The question was at which strain along the line at right angles to a shortest lattice vector under uniaxial stress the film height of CaCdCl4 (single layer) reached 2.93 Å, within 0.01 Å. We answered it with PBE calculations in GPAW. We could run the calculations at -3, -1.5, 0, +1.5 and +3 % and at no other settings.

A first run at 0 % came out at 2.89 Å. That was too low. One run did not show which way to go, so we tried +3 %. It gave 2.84 Å. We drew a straight line through the last two results. It hit the target near -2.4 %. We ran the closest setting, -3 %, and got 2.93 Å. This was within the tolerance. The search stopped.